For TiO2 (rutile), the in-plane stress depends on the biaxial strain in the (001) plane. The search seeks an in-plane stress of 2.0 GPa, within 0.5 GPa. The calculations use SevenNet with SevenNet-l3i5. Runs can be made at -1.5, -0.75, +0.75 and +1.5 % only.

At −1.5 %, the first result is −5.0 GPa.

The last result was too low. In general, more stretching needs more tensile stress. This led to −0.75 % as the next setting, with a result of −2.4 GPa.

The last two runs define a straight line. It meets the target at about +0.52 %. The next run is at +0.75 %, the nearest setting. The result is 2.3 GPa.

This is within the tolerance, and the search ended.

The runs are collected in the table below. They are listed in the order in which they were carried out.

```
strain (%)	in-plane stress (GPa)
-1.5	-5.0
-0.75	-2.4
0.75	2.3
```